We look for the strain along [010] under uniaxial stress that gives In4As2PN (Pm) a uniaxial stress of 1.1 GPa, within 0.1 GPa, using GFN1-xTB calculations in tblite. Keep in mind that calculations are possible at -2.4, -1.2, +1.2 and +2.4 % only.

The search begins at +2.4 %, which gives 1.4 GPa.

So far the result is too high, and it is known that more stretching needs more tensile stress. The search therefore continues with +1.2 % and obtains 0.7 GPa.

The search ends without a match. The settings +1.2 % and +2.4 % are next to each other among those available, and 1.1 GPa falls between their results, but neither result is within the tolerance. The nearest is +2.4 % at 1.4 GPa, and a linear interpolation puts the target at roughly +1.9 %.